A screen of films that contain thallium by surface energy

The runs below search 10 films that contain thallium for one whose surface energy is 0.33 J/m², allowing 0.02 J/m² either way. Each run covers one candidate and uses SevenNet-l3i5 in SevenNet.

For each candidate, the mean nearest-neighbour distance is already known from previous calculations. These values are listed below.

```json
[
  {"candidate": "TlMo3Te3(0001)", "crystal structure": "P6_3/m", "film": "11.5 Å", "mean nearest-neighbour distance (Å)": 2.847},
  {"candidate": "TlBi(110)", "crystal structure": "zinc blende", "film": "7.4 Å", "mean nearest-neighbour distance (Å)": 2.999},
  {"candidate": "TlBiSeS(100)", "crystal structure": "C2/m", "film": "15.1 Å", "mean nearest-neighbour distance (Å)": 2.916},
  {"candidate": "CsTlI2(10-10)", "crystal structure": "P-3m1", "film": "9.0 Å", "mean nearest-neighbour distance (Å)": 3.494},
  {"candidate": "InTlP2(11-20)", "crystal structure": "R3m", "film": "8.5 Å", "mean nearest-neighbour distance (Å)": 2.576},
  {"candidate": "TlS(100)", "crystal structure": "I4/mcm", "film": "3.8 Å", "mean nearest-neighbour distance (Å)": 2.754},
  {"candidate": "ThTl3(111)", "crystal structure": "Cu3Au type", "film": "5.5 Å", "mean nearest-neighbour distance (Å)": 3.189},
  {"candidate": "TlBr(001)", "crystal structure": "rock salt", "film": "6.8 Å", "mean nearest-neighbour distance (Å)": 3.132},
  {"candidate": "Al2Tl2CoAu(11-20)", "crystal structure": "R-3m", "film": "6.3 Å", "mean nearest-neighbour distance (Å)": 2.528},
  {"candidate": "TlSbTe2(11-20)", "crystal structure": "R-3m", "film": "11.2 Å", "mean nearest-neighbour distance (Å)": 3.065}
]
```

Among films that contain thallium, earlier results suggest that the surface energy mostly falls as the mean nearest-neighbour distance rises. The search uses this to choose the next candidate.

1. First, TlBiSeS(100) is calculated. Its surface energy is 0.12 J/m².
2. Too low, so the next choice is InTlP2(11-20), whose mean nearest-neighbour distance is smaller (2.576 Å). The result is 0.43 J/m².
3. A linear estimate from the last two results places the target near a mean nearest-neighbour distance of 2.686 Å. The closest remaining candidate is TlS(100), at 2.754 Å. It gives 0.14 J/m².

The search ends here without a match. Judging by the results so far and by the rule that guided the search, the wanted crystal should have a mean nearest-neighbour distance between 2.576 Å and 2.754 Å, but none of the untried candidates lies in that range. The closest result was that of InTlP2(11-20), at 0.43 J/m².